# Selection of a crystal from crystals of three elements for a set Young's modulus

Among 12 crystals of three elements, a crystal with a Young's modulus of 81 GPa, to within 9 GPa, was sought. Candidates were calculated one after another with rigid-ion Morse, using LAMMPS 22 Jul 2025. The following table records the volume per atom of the candidates, taken from calculations made earlier.

```
candidate	volume per atom (Å³)
ScAlO3 (cubic perovskite)	9.956
Mg4Zn3O7 (R-3m)	9.320
MnSnO3 (R3c)	11.808
MgZn5O6 (P31m)	11.703
Sr2CaO3 (P-3m1)	15.783
Co2Ni3O5 (R-3m)	9.328
ZrTi3O8 (Cmmm)	11.043
Sr6ZrO8 (Fm-3m)	17.715
MgZn2O3 (P3m1)	11.803
Sc2Ti2O7 (Fd-3m)	11.090
MnZnO2 (P3m1)	12.703
SnSiO4 (P-42_1m)	10.079
```

In earlier results for crystals of three elements, crystals whose volume per atom was larger mostly had a lower Young's modulus. Candidates were chosen with this in mind.

The first calculation, for Mg4Zn3O7, yielded 265 GPa. As the value exceeded the target, the next candidate was MnZnO2, whose volume per atom was larger at 12.703 Å³. The result was 75 GPa. This crystal satisfied the requirement of 81 GPa, and the search closed after two runs.